### Mean nearest-neighbour distance of RbH (rock salt) as a function of share of Rb replaced by Cs

This entry tracks a search over share of Rb replaced by Cs for RbH (rock salt). The target is a mean nearest-neighbour distance of 3.04 Å within 0.01 Å, and each run uses optB88-vdW in CP2K 2026.2. Only 0, 25, 50, 75 and 100 % are available as settings for the runs.

The search starts at 50 %, which gives 3.09 Å. Above target so far. To find out which way to go, the next run is at 25 % and gives 3.04 Å. Close enough to 3.04 Å. Done after two runs.